### Pressure as a control on the lattice parameter b of ZnSe2C2 (Pc)

At which pressure does the lattice parameter b of ZnSe2C2 (Pc) come to 4.330 Å, within 0.003 Å? We answer this with LDA calculations in CP2K. Runs are available at 0, 2, 4, 6 and 8 GPa and at no other setting.

A first calculation at 0 GPa gives 4.361 Å. With the value too high, the study turns to the side that the physics favours, because pressure usually shortens the lattice parameters. It runs 2 GPa and obtains 4.345 Å. The last two runs define a straight line that hits the target at about 3.9 GPa. We calculate at the nearest available setting, 4 GPa, which gives 4.329 Å. This is within the tolerance, so the search ends.